For YMg (CsCl type), we look for the strain along [110] under uniaxial stress that brings the product of resistivity and mean free path to 11.22 ×10⁻¹⁶ Ω m², to within 0.01 ×10⁻¹⁶ Ω m², using AM05 calculations in VASP. The available settings are limited to 0, +0.8, +1.6 and +2.4 %.

At +0.8 %, the first result is 11.26 ×10⁻¹⁶ Ω m².

Since the result is above the target and one run cannot show the way, the next run is at 0 %. It comes out at 11.22 ×10⁻¹⁶ Ω m². Close enough to 11.22 ×10⁻¹⁶ Ω m², so no further runs are needed.